For a set of 13 crystals that contain cadmium, a candidate with a band gap of 3.352 eV, within 0.060 eV, was sought. The calculations were performed with VASP and PBEsol, one candidate at a time. For each candidate, the mean atomic mass is already known and is given in the table below.

| candidate | structure | mean atomic mass (u) |
|---|---|---|
| ZnCd3Se3S | Amm2 | 83.9 |
| MgZnCd2F8 | Immm | 38.9 |
| CdNiBi8 | C222 | 184.3 |
| MnCd2O4 | I4/mmm | 49.1 |
| Zn2CdCuO4 | P3m1 | 46.3 |
| Cd2SiSnO6 | R3 | 46.8 |
| CdAg | WC type | 110.1 |
| CdAgN | P-6m2 | 78.1 |
| MgZnCdO3 | P2_1/m | 41.7 |
| Mg2Cd2HgS5 | R3m | 63.4 |
| Mg2ZnCd2Se2S3 | Cm | 59.3 |
| Mg2CdWTe6 | I4/m | 111.0 |
| CaMgCdSb2 | P3m1 | 84.1 |

For crystals that contain cadmium, earlier results indicate that the band gap is mostly smaller when the mean atomic mass is higher. This relation was applied in selecting the candidates.

The first candidate was Mg2ZnCd2Se2S3, for which a band gap of 1.477 eV was obtained. A crystal with a lower mean atomic mass was required, since the result was too low. For MgZnCd2F8, with 38.9 u, the calculation yielded 3.340 eV. Agreement within the tolerance was thereby obtained, and the search among the crystals was ended after two runs.